# Controlling the volume per atom of Th (fcc) by share of Th replaced by Y

At what share of Th replaced by Y does the volume per atom of Th (fcc) reach 33.3 Å³ within 0.1 Å³? Runs with PET-MAD-S 1.6 in UPET settle this. Calculations are available only at 0, 25, 50, 75 and 100 %, so the answer must be chosen from these settings.

The first run, at 75 %, gives 32.5 Å³.

This is too low, and one run does not show which way to go, so a second run follows at 25 %. It gives 31.8 Å³.

That step moved away from the target. The search therefore turns to the other side, at 100 %, and obtains 33.3 Å³.

With this result inside the tolerance, the search stops.